The aim is to find the strain along [0001] under uniaxial stress at which CdZnS2 (P3m1) has a volume per atom of 21.816 Å³ to within 0.010 Å³. Each run is a PET-OMAD-S calculation in UPET. Calculations are available only at -1, 0, +1 and +2 %.

The first run, at 0 %, gives 21.902 Å³. The search moves to -1 %, because the value is too high and stretching a crystal usually gives it more volume. The result there is 21.820 Å³. This is within the tolerance, so the search ends after two runs.